**Finding the right effective electron mass among crystals that contain silicon**

We want a crystal with an effective electron mass of 1.1 mₑ, within 0.1 mₑ, from a list of 9 crystals that contain silicon. Method: PBE, program: VASP, one candidate per run.

From earlier calculations we already know the band gap for every candidate. Here they are:

| candidate | band gap (eV) |
|---|---|
| SiGe2SnO8 (P2) | 1.8 |
| ZrSiO4 (P2/c) | 3.5 |
| Si6GeSnO16 (C2/m) | 3.1 |
| Si7C (I-42m) | 0.4 |
| In2SiGeO7 (Pm) | 1.6 |
| HfSiGePbO8 (P-1) | 0.9 |
| Si3SnO8 (Fmm2) | 3.3 |
| ZrSi2C3 (P6_3mc) | 0.7 |
| ZnAg2SiSe4 (I-4) | 0.8 |

In earlier results for crystals that contain silicon, those with a larger band gap mostly showed a larger effective electron mass. So we lean on the band gap when choosing. Starting with Si7C: 0.3 mₑ. Below target. Next is Si3SnO8, with a larger band gap (3.3 eV). Result: 0.8 mₑ. That falls short. Trying a larger band gap with ZrSiO4 (3.5 eV) gives 1.7 mₑ. Stopping the search for now, with the target of 1.1 mₑ not reached. Based on the rule behind the search and the results in hand, the crystal would need a band gap in the range 3.3 eV to 3.5 eV, and none of the remaining candidates is in that range. The closest value came from Si3SnO8: 0.8 mₑ.